Out of 10 crystals that contain zirconium, which has a formation energy of −1.02 eV/atom, within 0.08 eV/atom? I computed candidates one after another with r2SCAN in VASP. The mean nearest-neighbour distance of every candidate is already known from previous calculations:

| candidate | mean nearest-neighbour distance (Å) |
|---|---|
| ZrHf2SnS8 (I-42m) | 2.480 |
| ZrTi2CN2 (I4mm) | 2.115 |
| ZrSi (Pnma) | 2.601 |
| ZrTiSe4 (C2/m) | 2.524 |
| ZrHf2SnSe8 (I-42m) | 2.617 |
| Zr2HfPb3O9 (P3m1) | 2.112 |
| ZrTi3N4 (Pm-3m) | 2.175 |
| Zr2CN (P-3m1) | 2.303 |
| SrZr2PbO6 (Fm-3m) | 2.248 |
| BaZrO3 (I4/mcm) | 2.267 |

Earlier results for crystals that contain zirconium show that a larger mean nearest-neighbour distance mostly goes with a higher formation energy, which guides the choice here.

First up: BaZrO3, giving −3.65 eV/atom.

Fell short. Next, ZrSi, whose mean nearest-neighbour distance is larger at 2.601 Å, gives −0.98 eV/atom.

So this one matches −1.02 eV/atom, and the search ends here.